Finding the strain along [1-100] under uniaxial stress at which WN (P6_3/mmc) has a given density

We want the density of WN (P6_3/mmc) to be 15.784 g/cm³, within 0.009 g/cm³. The question is which strain along [1-100] under uniaxial stress gives this. Calculations with PBE in VASP 6.6.1 answer it. The allowed settings are 0, +0.75, +1.5 and +2.25 %. We cannot run a calculation at any other setting.

We start at 0 %. The result is 15.959 g/cm³. We have a value that is too high. It is known that stretching a crystal usually lowers its density. This points to +1.5 % as the next setting. That run gives 15.838 g/cm³. A straight line through the last two runs reaches the target at about +2.17 %. The nearest setting available is +2.25 %. It gives 15.778 g/cm³. This meets the target of 15.784 g/cm³ within the tolerance. The search took three runs.